**Which strain along [100] under uniaxial stress gives RuO4 (C2/c) the wanted transverse strain**

The transverse strain of RuO4 (C2/c) depends on the strain along [100] under uniaxial stress. Which strain along [100] under uniaxial stress gives 0.35 %, within 0.03 %? r2SCAN+D3(BJ) calculations in VASP are used to find out. Runs are available only at -1.5, -0.75, +0.75 and +1.5 %.

First run: +1.5 %, giving −0.32 %. Current value: too low. It is known that a crystal that is stretched in one direction usually shrinks across it. That points to −0.75 %, which gives 0.17 %. The last two runs, joined by a straight line, point to about −1.58 %. The closest available setting is −1.5 %, which gives 0.34 %. This meets the target of 0.35 %. No further runs.